The question is at which thickness of a film with (001) faces the work function of PtMo (Pmma) reaches 5.169 eV, within 0.005 eV. It is answered by r2SCAN+rVV10 calculations in VASP. All structures had been relaxed beforehand, with PBEsol. No settings other than 4.9, 9.8, 14.7 and 19.7 Å are accessible for the runs.

A starting run at 19.7 Å yields 5.273 eV.

Too high a value was returned by the first run, made at an extreme setting. This left settings on a single side, of which 9.8 Å was taken next. It gave 5.240 eV.

The value moved toward the target without reaching it. Going further, to 4.9 Å, gives 5.167 eV.

The result lies close enough to the target, and no further runs are needed. In total, three runs were made.